Finding the biaxial strain in the (0001) plane that gives WMoSe2S2 (P-6m2) a chosen volume per atom

Using PET-OMAD-S+D3(BJ) in UPET 0.3.1, we look for the biaxial strain in the (0001) plane that brings the volume per atom of WMoSe2S2 (P-6m2) to 17.313 Å³, within 0.030 Å³. The runs can only be made at the following settings: -1, -0.5, 0, +0.5 and +1 %.

The first run, at 0 %, gives 17.561 Å³. To correct a value that is too high, we use the fact that stretching a crystal usually gives it more volume. This leads to -1 %, and the run gives 17.294 Å³. With this result close enough to 17.313 Å³, the search ends after two runs. For exactly 17.313 Å³, interpolation between the runs gives a setting of about -0.929 %.